## Screening crystals that contain thorium for a target value of longitudinal speed of sound

The task is to find one of 14 crystals that contain thorium whose longitudinal speed of sound is 4.9 km/s, within 0.1 km/s. The longitudinal speed of sound is obtained from calculations with SevenNet-l3i5 in SevenNet 0.13.0, made for a single candidate at a time. The volume per atom of each candidate is already known from earlier calculations and is listed in the following table.

```json
[
  {"candidate": "Th4AsP3Te4", "structure": "I-42m", "volume per atom (Å³)": 26.69},
  {"candidate": "ThPdSn", "structure": "half-Heusler", "volume per atom (Å³)": 26.26},
  {"candidate": "ThPt2Si2", "structure": "Fmmm", "volume per atom (Å³)": 18.15},
  {"candidate": "ThSO", "structure": "P4/nmm", "volume per atom (Å³)": 17.93},
  {"candidate": "Th5Sb3", "structure": "P6_3/mcm", "volume per atom (Å³)": 29.87},
  {"candidate": "Th3Pb2", "structure": "P4/mbm", "volume per atom (Å³)": 32.13},
  {"candidate": "ThTeO", "structure": "P4/nmm", "volume per atom (Å³)": 22.02},
  {"candidate": "ThFeSe3", "structure": "Cmcm", "volume per atom (Å³)": 20.53},
  {"candidate": "ThNi2P2", "structure": "P4/nmm", "volume per atom (Å³)": 15.19},
  {"candidate": "Th2AsPTe2", "structure": "P-4m2", "volume per atom (Å³)": 27.03},
  {"candidate": "ThSeO", "structure": "P4/nmm", "volume per atom (Å³)": 19.35},
  {"candidate": "ThBiSe", "structure": "P4/nmm", "volume per atom (Å³)": 28.67},
  {"candidate": "ThPtSn", "structure": "half-Heusler", "volume per atom (Å³)": 26.46},
  {"candidate": "Th4As3PTe4", "structure": "I-42m", "volume per atom (Å³)": 27.29}
]
```

Earlier results for crystals that contain thorium show that those with a larger volume per atom mostly have a lower longitudinal speed of sound. This guides the choice among the candidates.

Taking Th2AsPTe2 as the first candidate, we obtain a longitudinal speed of sound of 3.5 km/s.

Since the result falls short of the target, we turn to a smaller volume per atom and take ThNi2P2, with 15.19 Å³, which gives 5.3 km/s.

Taking the last two results as lying on a straight line, one expects the target near a volume per atom of 17.82 Å³. We therefore calculate ThSO, whose volume per atom of 17.93 Å³ is the closest left, and obtain 4.8 km/s.

The value lies within the tolerance, so this is the crystal the search was meant to find.